The question is which strain along [0001] under uniaxial stress gives AlN (P6_3/mmc) a band gap of 3.34 eV, to within 0.02 eV, and it is answered by PBEsol calculations in GPAW. The crystal structures had been relaxed beforehand with a different method, PBE. Calculations are available only at -2.4, -1.2, 0, +1.2 and +2.4 %, so the answer has to be chosen from among these settings.

A first calculation at 0 % yields 3.25 eV. The result falls short of the target, and one run cannot tell us which way to go. A second run at +2.4 % gives 3.07 eV.

Taking the last two runs as points on a straight line puts the target at roughly -1.2 %. Running at -1.2 %, as near to that as the settings allow, gives 3.34 eV. This is within the tolerance, so the search ends here after three runs.